The task is to find the strain along [11-20] under uniaxial stress that brings the mean nearest-neighbour distance of ZrTiN2 (R-3m) to 2.143 Å, within 0.001 Å, using PET-OMAD-S in UPET 0.3.1. The runs available to us cover -3.6, -2.4, -1.2 and 0 %, and nothing in between.

Starting with 0 %, the result is 2.167 Å. So far the result is too high. We know that stretching a crystal usually moves its atoms apart. That points us to -1.2 %, which comes out at 2.159 Å. A straight line through the last two runs hits the target at about -3.6 %. The nearest available setting is -3.6 %, and there we get 2.143 Å. Here the result is inside the tolerance, and the search is done after three runs.